### Finding the strain along [110] under uniaxial stress that gives Nb (bcc) a target mean nearest-neighbour distance

Goal: a mean nearest-neighbour distance of 2.7999 Å (tolerance 0.0030 Å) for Nb (bcc), by adjusting the strain along [110] under uniaxial stress. Method: PBEsol in the unnamed plane-wave code. Only the settings -3, -2, -1 and 0 % are open to me for calculations.

Starting point: 0 %, result 2.8323 Å.

The value so far is too high. Since stretching a crystal usually moves its atoms apart, I moved to −2 %, which gave 2.7981 Å.

The result lies within the tolerance of the target, so no further runs are needed.